### Finding a target effective electron mass among crystals of three elements

Search among 12 crystals of three elements for an effective electron mass of 1.6 mₑ, tolerance 0.1 mₑ. Each candidate run separately with LDA in VASP.

Minimum direct gap of the candidates, from earlier calculations:

| candidate | structure | minimum direct gap (eV) |
|---|---|---|
| Cu5AgCl6 | P3m1 | 0.4 |
| ZrHfO4 | P-4m2 | 4.3 |
| CsTlF3 | Fm-3m | 2.2 |
| W2Pb3O9 | R-3c | 2.9 |
| CaMg4O5 | Immm | 4.4 |
| AlIn3O6 | R3 | 2.0 |
| Zn4SeS3 | P3m1 | 1.6 |
| SrMg2N2 | P-3m1 | 2.0 |
| Na3LiS4 | P-3m1 | 1.2 |
| La3ScO6 | Cm | 3.6 |
| AlGa3P4 | P-43m | 1.5 |
| AlGeTe3 | P-31m | 0.9 |

For crystals of three elements, a larger minimum direct gap mostly goes with a larger effective electron mass. That is from earlier results. We use it to pick the next candidate.

1. Run 1 is AlGeTe3. Its effective electron mass comes out at 0.4 mₑ.
2. This is below the target, so a crystal with a larger minimum direct gap is next: La3ScO6, with 3.6 eV. It gives 2.4 mₑ.
3. From the last two results, a straight line points to a minimum direct gap of about 2.5 eV. Ran CsTlF3 (2.2 eV): 0.5 mₑ.
4. Linear estimate: minimum direct gap near 3.0 eV. Nearest remaining candidate is W2Pb3O9, at 2.9 eV. Got 1.6 mₑ.

This is the one. We stop here.